Crystals of space group R3c screened by band gap

We have 10 crystals of space group R3c to choose from. We want one with a band gap of 7.13 eV, give or take 0.30 eV. Each candidate is calculated in turn with HSE06 in the unnamed plane-wave code. The crystal structures were relaxed beforehand with a different method, PBEsol. Here is the mean atomic mass of each candidate. These values are already known.

| candidate | mean atomic mass (u) |
|---|---|
| NaTaO3 | 50 |
| MgSiO3 | 20 |
| SrHgCl3 | 79 |
| AlBiO3 | 57 |
| AlGaO3 | 29 |
| LaYO3 | 55 |
| RuBiO3 | 72 |
| ScGaO3 | 33 |
| VMnO3 | 31 |
| MgHfO3 | 50 |

To choose, we use what earlier results show for crystals of space group R3c. Those with a higher mean atomic mass mostly have a smaller band gap.

1. First candidate: SrHgCl3. Its band gap is 0.00 eV.
2. The result is too low. We move to a lower mean atomic mass and take ScGaO3 (33 u). It gives 5.70 eV.
3. A linear estimate through the last two points gives a mean atomic mass of about 21 u. Among the remaining crystals, MgSiO3 is nearest (20 u). We get 7.41 eV.

It meets the target within the tolerance. We have found our crystal.